**Setting the mean nearest-neighbour distance of Hf2S (P6_3/mmc) by varying the biaxial strain in the (11-20) plane**

At which biaxial strain in the (11-20) plane does the mean nearest-neighbour distance of Hf2S (P6_3/mmc) come to 2.6367 Å, within 0.0020 Å? This is determined with PBE in CP2K. No settings other than -0.75, 0, +0.75 and +1.5 % were considered in the runs.

The first calculation, at 0 %, results in 2.6262 Å. The result is too low, and stretching a crystal usually moves its atoms apart. The next setting is therefore +1.5 %, for which 2.6454 Å is obtained. The target is estimated at about +0.82 % by a straight line through the last two points. A run at +0.75 %, the nearest available setting, gives 2.6355 Å. The target of 2.6367 Å is met within the tolerance, and the search is stopped.